### Determination of the biaxial strain in the (100) plane at which Sb2Se3 (Pnma) attains a prescribed density

The aim is to identify the biaxial strain in the (100) plane for which the density of Sb2Se3 (Pnma) equals 6.15 g/cm³ to within 0.01 g/cm³. This is addressed by calculations with CP2K 2026.2 at the LDA level. Runs can be carried out at -2, -1, 0, +1 and +2 % and at no other settings.

A first run at 0 % gives 6.11 g/cm³.
It is known that stretching a crystal usually lowers its density. With the value so far too low, -1 % was therefore calculated next, giving 6.15 g/cm³.
The target value, 6.15 g/cm³, is thus reached within the tolerance, and the search was stopped.